Calculations with HSE03 in VASP 6.6.1 are used to identify, among 12 crystals that contain gallium, a crystal with a band gap of 1.138 eV, within 0.100 eV. Candidates are taken one at a time. The structures used here had been relaxed previously with a separate method, PBE.

Known values of the mean atomic mass for all candidates are given in the table.

| candidate | structure | mean atomic mass (u) |
|---|---|---|
| Ga8SbP7 | Cm | 56 |
| ScAlGaN3 | I4mm | 31 |
| YGa2InO6 | R3 | 44 |
| Ga2In3P5 | I-4m2 | 64 |
| Ga2SbP | P3m1 | 73 |
| ScGa2InO6 | P-3m1 | 40 |
| GaAl3As4 | R3m | 56 |
| Ga3As2N | I-4m2 | 62 |
| Ga5InAs6 | Cm | 76 |
| Ga4As3P | Cm | 67 |
| AlGaIn2N4 | Pm | 48 |
| AlGa3P4 | Amm2 | 45 |

The choice was guided by a trend found in earlier results for crystals that contain gallium: where the mean atomic mass is higher, the band gap is mostly smaller.

1. Ga3As2N is calculated first and gives 0.000 eV.
2. To raise the result, a candidate with a lower mean atomic mass is selected: AlGaIn2N4 (48 u), giving 1.437 eV.
3. The result lies above the target, so Ga8SbP7, whose mean atomic mass is higher at 56 u, is calculated next. It yields 1.098 eV.

Its value lies within the tolerance, and it is thus the crystal sought.